From a pool of 13 crystals that contain oxygen, one candidate at a time is calculated with MACE-MPA-0 in MACE, with the goal of finding a volume per atom of 14.74 Å³ to within 0.20 Å³. The table below lists the previously known mean atomic mass of each candidate.

<table>
<tr><th>candidate</th><th>structure</th><th>mean atomic mass (u)</th></tr>
<tr><td>GaCu2BiO4</td><td>P-3m1</td><td>58.7</td></tr>
<tr><td>LaErO3</td><td>P3m1</td><td>70.8</td></tr>
<tr><td>CaNiO2</td><td>R-3m</td><td>32.7</td></tr>
<tr><td>LaY5Ta2O14</td><td>C2/m</td><td>53.2</td></tr>
<tr><td>Li2MnO2</td><td>P-3m1</td><td>20.2</td></tr>
<tr><td>In2O</td><td>Pn-3m</td><td>81.9</td></tr>
<tr><td>CaZrGa2O6</td><td>R32</td><td>36.7</td></tr>
<tr><td>Al3GaO6</td><td>Pm</td><td>24.7</td></tr>
<tr><td>BaTi2SnO6</td><td>Fm-3m</td><td>44.8</td></tr>
<tr><td>BaVO3</td><td>cubic perovskite</td><td>47.3</td></tr>
<tr><td>BaSrZrHfO6</td><td>P4_2/mmc</td><td>59.1</td></tr>
<tr><td>ZrHfSnPb3O9</td><td>Pm</td><td>76.9</td></tr>
<tr><td>Hf3GeO8</td><td>Pmmm</td><td>61.3</td></tr>
</table>

Earlier results for crystals that contain oxygen indicate that those with a higher mean atomic mass mostly also have a larger volume per atom, and this trend guides the choice of candidates. CaZrGa2O6 is calculated first and gives 11.11 Å³. Since the result lies below the target, the next candidate should have a higher mean atomic mass. The choice is GaCu2BiO4 (58.7 u), giving 14.22 Å³. A linear estimate from the last two results suggests that the target corresponds to a mean atomic mass near 62.4 u. The nearest remaining candidate is Hf3GeO8, with 61.3 u, which yields 12.06 Å³. For Hf3GeO8, the value departed from the target rather than approaching it, which shows that the mean atomic mass is not the sole factor. Further candidates are considered. With the value too low, a higher mean atomic mass is sought, and ZrHfSnPb3O9 (76.9 u) is selected. It returns 14.72 Å³. The result agrees with 14.74 Å³ within the tolerance, so this crystal is the one sought.